At which biaxial strain in the (001) plane does the volume per atom of TiCoAuMo (P4mm) come to 14.657 Å³, within 0.020 Å³? I answered this with PET-OMAD-S calculations in UPET. The available settings are -1.6, -0.8, 0, +0.8 and +1.6 %. No runs are possible between or beyond these values.

The first run, at 0 %, gave 14.399 Å³.

At this point the result was too low. It is known that stretching a crystal usually gives it more volume, and that told me which side to search on. The next setting was +1.6 %, with a result of 14.649 Å³. Since this lies within the tolerance, no further runs were needed. The search took two runs in total.